One candidate at a time, MACE-MPA-0 calculations in MACE give the maximum zone-centre phonon frequency without LO shift of 8 crystals that contain germanium until one reaches 383.77 cm⁻¹, within 20.00 cm⁻¹.

The bulk modulus of every candidate is known from earlier calculations and listed below.

| candidate | structure | bulk modulus (GPa) |
|---|---|---|
| HfTiSiGeO8 | I-4m2 | 206.9 |
| SiGePb | P3m1 | 49.3 |
| Ti3Co3Si2Ge | P-6 | 186.5 |
| GeSn2C | Pmn2_1 | 78.2 |
| Ni6Pt2Si3Ge | P3m1 | 137.4 |
| CaHfRu4Ge4 | C2/m | 123.1 |
| Ge3Sn2Te4Se | R3m | 27.6 |
| Si4GeC5 | P3m1 | 205.9 |

For crystals that contain germanium, a higher bulk modulus has mostly come with a higher maximum zone-centre phonon frequency without LO shift in earlier results, and the choice uses this. A first run on Si4GeC5 returns a maximum zone-centre phonon frequency without LO shift of 845.10 cm⁻¹. The last result is above the target, so the search moves to a lower bulk modulus. GeSn2C, with 78.2 GPa, gives 456.45 cm⁻¹. Joining the last two results by a straight line points to a bulk modulus of roughly 54.3 GPa. SiGePb lies nearest with 49.3 GPa and yields 358.96 cm⁻¹. The search ends without a match. Judging by the results so far and the rule behind the search, the wanted crystal should have a bulk modulus between 49.3 GPa and 78.2 GPa. None of the untried candidates falls in that range. The closest result was that of SiGePb, at 358.96 cm⁻¹.